A target maximum zone-centre phonon frequency without LO shift among crystals with the rock-salt structure

Which of these 11 crystals with the rock-salt structure reaches a maximum zone-centre phonon frequency without LO shift of 139 cm⁻¹? A miss of up to 5 cm⁻¹ is allowed. We compute the maximum zone-centre phonon frequency without LO shift of one candidate after another, using r2SCAN in VASP. The table shows the bulk modulus for every candidate, taken from earlier calculations.

<table>
<tr><th>candidate</th><th>bulk modulus (GPa)</th></tr>
<tr><td>NaI</td><td>15.42</td></tr>
<tr><td>RbCl</td><td>16.92</td></tr>
<tr><td>ZnO</td><td>188.30</td></tr>
<tr><td>KBr</td><td>16.13</td></tr>
<tr><td>BaSe</td><td>38.37</td></tr>
<tr><td>LuS</td><td>114.05</td></tr>
<tr><td>BaO</td><td>74.95</td></tr>
<tr><td>BaS</td><td>44.33</td></tr>
<tr><td>YAs</td><td>81.36</td></tr>
<tr><td>YSb</td><td>63.60</td></tr>
<tr><td>BaTe</td><td>30.27</td></tr>
</table>

In crystals with the rock-salt structure, bulk modulus and maximum zone-centre phonon frequency without LO shift mostly move together. Those with a higher bulk modulus tend to have a higher maximum zone-centre phonon frequency without LO shift. We choose with this in mind.

We begin with BaO. It gives 119 cm⁻¹.

This is below the target. Next comes LuS, whose bulk modulus is higher: 114.05 GPa. It gives 284 cm⁻¹.

Drawing a straight line through the last two results suggests a bulk modulus of about 79.69 GPa. Next is YAs, which comes nearest with 81.36 GPa. It returns 177 cm⁻¹.

No match, then. The bulk modulus of the wanted crystal ought to lie between 74.95 GPa and 81.36 GPa. That follows from the results and from the rule that guided the search. Yet none of the remaining candidates has a bulk modulus in that range. The best result was for BaO: 119 cm⁻¹.